I search for the biaxial strain in the (001) plane that gives Ni3Sn2 (Pnma) an in-plane stress of 2.844 GPa, within 0.500 GPa. The runs use PBEsol in the unnamed code. I can run the calculations at -2, -1, +1 and +2 % and at no other settings.

At -1 %, the first run comes out at -2.896 GPa. At this point the result is too low, and more stretching needs more tensile stress. That points to +1 %, and the run there gives 2.583 GPa. This lies within the tolerance, so I stop the search.